Question: which of 11 films that contain germanium has an ionisation energy of 8.74 eV, within 0.10 eV? The ionisation energy is calculated with LDA in Quantum ESPRESSO, one candidate at a time. Before these calculations, all structures had been relaxed with PBE. The band gap of each candidate is known from earlier calculations. The table lists them.

```
candidate         crystal structure                    film  band gap (eV)
SiGeO4(010)                  P2_1/c                   8.7 Å           2.72
Ge15Sb2N18(0001)                  –  8 Å, Sb at the surface           0.71
Ge3N4(0001)                       –   8 Å, N at the surface           0.67
SiGe(0001)                     R-3m        12.9 Å, H-capped           0.88
GeTe(11-20)                     R3m                  16.9 Å           0.63
GeO2(0001)                   P3_221                   5.8 Å           1.95
Si4Ge(001)                     C2/m         8.3 Å, H-capped           1.41
Ga2SiGeO7(010)                   Cm                   8.1 Å           1.80
Ge15As2N18(0001)                  –  8 Å, As at the surface           0.84
Sc2GeTe4(100)                 I-4m2                   5.9 Å           0.82
Si2GeC(11-20)                  P3m1                   7.1 Å           0.31
```

Among films that contain germanium, those with a larger band gap mostly have a higher ionisation energy. The search uses this.

Run 1 is Sc2GeTe4(100). Its ionisation energy comes out as 5.28 eV.

Below the target. A larger band gap is needed, so GeO2(0001) comes next, with 1.95 eV. Its result is 8.49 eV.

That is too low. So the next candidate has a larger band gap: SiGeO4(010), with 2.72 eV. It gives 8.69 eV.

Result: SiGeO4(010), with 8.69 eV. This meets the target.